Using Quantum ESPRESSO 7.5 with PBEsol, we determined which strain along [111] under uniaxial stress brings the maximum zone-centre phonon frequency without LO shift of NaCl (rock salt) to 172.5 cm⁻¹, allowing a deviation of 0.4 cm⁻¹. Runs are available at -3, -1.5, 0, +1.5 and +3 % and at no other settings.

The first run, at 0 %, gives 173.9 cm⁻¹. The value is too high. A further run at -3 % was needed to determine the direction of the trend, and gives 179.6 cm⁻¹. This moves away from the target. Going in the opposite direction to +3 % yields 171.0 cm⁻¹. The last two values, joined by a straight line, point to about +2.0 %. Since +1.5 % is the closest available setting, it was used next and gives 172.6 cm⁻¹. The target of 172.5 cm⁻¹ is met at +1.5 %, where the value is 172.6 cm⁻¹. This required four runs in total.